Searching among crystals of space group Amm2 that contain oxygen for a prescribed formation energy

To identify which of 9 crystals of space group Amm2 that contain oxygen reaches a formation energy of -3.3795 eV/atom within 0.0700 eV/atom, the formation energy is calculated candidate by candidate with AM05 as implemented in SIESTA 5.4.2. Earlier calculations provide the mean nearest-neighbour distance for each candidate, as summarized below.

| candidate | mean nearest-neighbour distance (Å) |
|---|---|
| ScTiBi2O6 | 1.999 |
| NbPb2BiO6 | 2.079 |
| BaSrTi2O6 | 2.080 |
| TiInBi2O6 | 2.003 |
| KLaZr2O6 | 2.193 |
| KLaTi2O6 | 2.075 |
| Sr2NbBiO6 | 2.039 |
| KLaHf2O6 | 2.190 |
| BaTi2PbO6 | 2.040 |

Earlier results indicate that, within crystals of space group Amm2 that contain oxygen, the formation energy mostly falls as the mean nearest-neighbour distance rises: those with a larger mean nearest-neighbour distance have a lower formation energy. The search was directed on this basis.

Calculation of BaSrTi2O6 as the first candidate yields -3.2924 eV/atom.

The value is too high, and KLaHf2O6, having a larger mean nearest-neighbour distance of 2.190 Å, is therefore examined. It gives -3.3370 eV/atom.

The target of -3.3795 eV/atom is reached within the tolerance, and the search was completed after two runs with this crystal.